Tuning the mean nearest-neighbour distance of ZnS (P3m1) through the biaxial strain in the (0001) plane

We determine, through calculations with r2SCAN in VASP, the biaxial strain in the (0001) plane at which the mean nearest-neighbour distance of ZnS (P3m1) equals 2.317 Å within 0.002 Å. Because the runs could be performed only at -3.6, -2.4, -1.2 and 0 %, the search for the wanted value is restricted to these settings.

At 0 %, the initial run gives 2.333 Å. The value so far was too high. Because stretching a crystal usually moves its atoms apart, the next run used -2.4 %, which gave 2.304 Å. Drawing a straight line through the last two results places the target near -1.3 %. The run at -1.2 %, the nearest possible setting, gives 2.318 Å. At -1.2 %, the value of 2.318 Å satisfies the target of 2.317 Å, which completes the search in three runs.